Finding the biaxial strain in the (001) plane that gives PtSnS4 (C2/m) a chosen minimum direct gap

At what biaxial strain in the (001) plane does the minimum direct gap of PtSnS4 (C2/m) reach 1.900 eV, within 0.010 eV? We answer this with calculations using HSE06@PBE in GPAW 26.7.0. The crystal structures used here had been relaxed beforehand with PBE+D3(BJ). Only the following settings are available for runs: -1.5, 0, +1.5 and +3 %.

We begin at +3 % and obtain 1.851 eV.

An initial calculation at the limit of the range gave a value below the target. Only settings in one direction are therefore left, and +1.5 % follows with 1.905 eV.

That is within the tolerance, and the search is complete.